Finding a crystal with a set electron affinity among films that contain phosphorus

Task: among 10 films that contain phosphorus, find one with an electron affinity of 3.5 eV ± 0.1 eV. Each candidate is calculated separately with HSE06@PBE in GPAW 26.7.0. Before the property calculations, each structure was relaxed with PBEsol. Table: band gap of each candidate, from earlier calculations.

```
candidate         crystal structure                     film  band gap (eV)
Al2InP3(11-20)                 P3m1                    5.9 Å          1.272
Ga2AsP(11-20)                  P3m1                    7.8 Å          2.172
GaIn4AsP4(010)                   Cm                    4.1 Å          2.308
Al2GaAs2P(11-20)               P3m1                    5.9 Å          0.956
Al2GaSbP2(010)                    –  12 Å, Sb at the surface          0.672
Al6SbAsP4(010)                   Cm                   17.9 Å          1.214
In2PN(110)                        –    8 Å, N at the surface          0.285
Al2InAsP2(11-20)               P3m1                    6.0 Å          1.112
ZnGaPS(11-20)                   R3m                    5.7 Å          1.999
Li4PC2N3(110)                  Amm2                    8.0 Å          3.958
```

Earlier results for films that contain phosphorus show that those with a larger band gap mostly have a smaller electron affinity. This guides the choice of candidates.

The first candidate is Al2GaSbP2(010), with an electron affinity of 3.8 eV. Since that is too high, Al2GaAs2P(11-20), with a larger band gap of 0.956 eV, is next. Result: 4.8 eV. The result for Al2GaAs2P(11-20) moved away from the target, against the rule of thumb, so the band gap is not all that matters. Since that is too high, GaIn4AsP4(010), with a larger band gap of 2.308 eV, is next. Result: 3.5 eV. It meets the target 3.5 eV, and the search ends with this crystal.